The question taken up next concerns MoP (WC type): which strain along [0001] under uniaxial stress gives it a mean nearest-neighbour distance of 2.4176 Å, to within 0.0006 Å? It is settled by calculations with LDA in VASP. Calculations are available at -2.4, -1.6, -0.8 and 0 % and at no other settings.

We begin at 0 %, where the calculation yields 2.4304 Å. So far the result is too high. It is known that stretching a crystal usually moves its atoms apart, and this points the search toward -0.8 %. The value there is 2.4260 Å. According to a straight line through the two most recent results, the target lies at about -2.33 %. Since the nearest setting available is -2.4 %, the next run is made there and gives 2.4177 Å. This lies within the tolerance of the target, and the search ends after three runs.